# A search among crystals of space group C2 for a given Young's modulus

Which of 14 crystals of space group C2 has a Young's modulus of 34 GPa, within 2 GPa? To find out, we calculate the Young's modulus for one candidate after another with SevenNet-0+D3(BJ) in SevenNet. Earlier calculations already give the volume per atom of each candidate, as listed in the table below.

```
candidate   volume per atom (Å³)
Sn3CO8                    12.667
Si2GeSnO8                 14.793
In4Cu3AgS8                21.652
ZnHg2Se3                  24.620
Zn6Te5Se                  27.235
LuScSi2O7                 12.017
Ga2In3Sb5                 32.443
Al3Ga4As7                 22.839
MgZnCd4O6                 15.003
MgZn4CdO6                 12.791
MgZn2Cd3O6                14.250
Ge3CO8                    12.351
Ga3AsP2O12                13.269
K2GePbO4                  17.604
```

The choice is guided by a pattern seen in earlier results for crystals of space group C2: a larger volume per atom mostly comes with a lower Young's modulus.

For Ga3AsP2O12, the first candidate, the calculation yields 62 GPa. Because the result is too high, we choose K2GePbO4 next, whose volume per atom of 17.604 Å³ is larger. Its value is 38 GPa. That is too high, so a crystal with a larger volume per atom is next: In4Cu3AgS8, whose volume per atom is 21.652 Å³. It gives 39 GPa. The value for In4Cu3AgS8 moved against the expected direction, so the volume per atom is not all that counts here. We proceed with the remaining candidates. Because the result is too high, we choose Al3Ga4As7 next, whose volume per atom of 22.839 Å³ is larger. Its value is 78 GPa. Contrary to the rule of thumb, Al3Ga4As7 takes us further from the target, which shows that the volume per atom alone does not decide the outcome. We carry on from here. Because the result is too high, we choose Zn6Te5Se next, whose volume per atom of 27.235 Å³ is larger. Its value is 39 GPa. The target lies below this value. The next crystal should have a larger volume per atom, and Ga2In3Sb5, at 32.443 Å³, is chosen. Its result is 33 GPa. This is the crystal we were looking for, so the search ends here, after six runs.